In search of the right strain along [11-20] under uniaxial stress: the transverse strain of RuMo (WC type)

At which strain along [11-20] under uniaxial stress does the transverse strain of RuMo (WC type) reach 0.467 %, within 0.060 %? Calculations with PBEsol in GPAW are used to answer this question. Within this study, a crystal can be computed at -2, -1, +1 and +2 % only.

Starting at -1 % gives a value of 0.321 %. It is well established that a crystal that is stretched in one direction usually shrinks across it. As the current result was too low, the setting -2 % was the sensible next choice, and it returned 0.624 %. This search finds no suitable setting. The results for the neighbouring settings -2 % and -1 % enclose 0.467 %, though neither comes within the tolerance. The nearer result belongs to -1 %, at 0.321 %, and a linear interpolation between the pair meets the target at about -1.5 %.